Problem: which of 13 crystals of two elements has a minimum direct gap of 5.43 eV, within 0.20 eV? I calculate the minimum direct gap with HSE06 in VASP, one candidate at a time.

Earlier calculations give the formation energy of each candidate, as listed below.

```
candidate    structure  formation energy (eV/atom)
Ta2O5             Cmmm                     −2.9643
GeO2          P4_12_12                     −1.7410
SiO2          P6_3/mmc                     −2.9747
MgS           P4_2/mnm                     −1.5303
ZnS                R3m                     −0.9429
SnO2          fluorite                     −1.4307
ZnS           P4_2/mnm                     −0.9003
ZrO2              Pbcn                     −3.6229
SrO           P6_3/mmc                     −2.7345
InN        zinc blende                      0.0412
MgS             P6_3mc                     −1.5472
PbS          rock salt                     −0.5514
Cu3P         ReO3 type                      0.0727
```

Earlier results for crystals of two elements show that those with a higher formation energy mostly have a smaller minimum direct gap. I use this to choose the next candidate. My first choice is ZrO2, which gives 5.99 eV. Too high. I move to a higher formation energy and choose SiO2 (−2.9747 eV/atom), which gives 7.19 eV. The value for SiO2 moved the wrong way. The formation energy is clearly not the only thing that counts, and I continue. To bring the value down I need a higher formation energy, so I calculate MgS (P6_3mc) (−1.5472 eV/atom) and find 4.55 eV. I draw a straight line through the last two results. It meets the target at a formation energy near −2.0230 eV/atom, so I take GeO2, with −1.7410 eV/atom, and get 5.52 eV. This crystal is the answer, and I need no further candidates.